On the share of S replaced by Sb required for a given lattice parameter a of PtS2 (CdI2 type)

Calculations with r2SCAN+rVV10, performed in VASP, are used to determine the share of S replaced by Sb at which PtS2 (CdI2 type) attains a lattice parameter a of 3.577 Å, to within 0.003 Å. The set of settings at which calculations were possible is limited to 0, 2.78, 5.56 and 8.33 %.

Calculated at 5.56 %, the value is 3.595 Å.

Being too high, the first value calls for a second run, since the appropriate direction cannot be inferred from one result. At 8.33 %, the value is 3.618 Å.

A linear estimate from the last two runs places the target near 3.4 %. The closest setting that can be used is 2.78 %, and there the value is 3.576 Å.

This value meets the target of 3.577 Å within the tolerance, so no further runs are required.